### The pressure that gives NbAl6W (P4/mmm) a chosen change in volume per atom

Calculations with PET-OMat-S, run in UPET, were used to find the pressure that brings the change in volume per atom of NbAl6W (P4/mmm) to -9.72 %, allowing a deviation of 0.30 %. Calculations for this entry are available only at 4, 8, 12 and 16 GPa.

The first run, at 12 GPa, gives -7.65 %.

Since the result is too high and one run cannot indicate the direction, 4 GPa is tried next, with the result -2.86 %.

Taking a straight line through the previous two runs, the target falls at about 15.5 GPa, and the closest setting that can be used, 16 GPa, produces -9.56 %.

This result lies within the tolerance, and the search ends.